The question was at which strain along [010] under uniaxial stress the mean nearest-neighbour distance of Cu2SnS3 (Cc) reached 2.2869 Å, within 0.0006 Å. I answered it with calculations using PBEsol in VASP 6.6.1. I was limited to runs at -3.6, -2.4, -1.2 and 0 %, so no intermediate settings were tried.

Starting at 0 %, I got 2.2947 Å. Since stretching a crystal usually moves its atoms apart and the current value was too high, the next run went to -2.4 %. That run gave 2.2887 Å. A straight line through the last two runs reached the target at about -3.1 %. The nearest available setting was -3.6 %, which gave 2.2858 Å. The search ended without a match. 2.2869 Å lay between the results for the neighbouring settings -3.6 % and -2.4 %, yet both missed it by more than the tolerance. I reported -3.6 %, which gave 2.2858 Å, as the closest. Linear interpolation between the two put the target at roughly -3.1 %.

The runs described above, in the order they were made, were as follows:

| strain (%) | mean nearest-neighbour distance (Å) |
|---|---|
| 0 | 2.2947 |
| -2.4 | 2.2887 |
| -3.6 | 2.2858 |